We require the strain along [010] under uniaxial stress that brings the density of TiSi2 (Fddd) to 4.147 g/cm³ (tolerance 0.004 g/cm³). Runs were made with VASP at the PBEsol level. The settings that can be calculated are 0, +0.75, +1.5 and +2.25 %. Values in between cannot be run.

We began at +1.5 %, which gives 4.119 g/cm³. The value so far is too low. Since stretching a crystal usually lowers its density, the next setting is +0.75 %, on the side this indicates. It gives 4.146 g/cm³. This meets the target of 4.147 g/cm³ within tolerance. The search is complete after two runs.